The density of Si9Ge (R3m) is to be brought to 2.66 g/cm³, within 0.01 g/cm³, by choosing the biaxial strain in the (0001) plane. Calculations use SevenNet-0 in SevenNet 0.13.0. Only the settings -3, -1.5, 0, +1.5 and +3 % are available for calculation.

Run 1 is at 0 % and gives 2.61 g/cm³.

The last result was too low. The relevant physical fact is that stretching a crystal usually lowers its density. Accordingly, −3 % was chosen next. This run gave 2.71 g/cm³.

The last two runs, joined by a straight line, point to about −1.5 %. The closest available setting, −1.5 %, gives 2.66 g/cm³.

The target is met within the tolerance. The search ends with this run.

The runs described above are summarized below in the order in which they were performed.

| strain (%) | density (g/cm³) |
|---|---|
| 0 | 2.61 |
| −3 | 2.71 |
| −1.5 | 2.66 |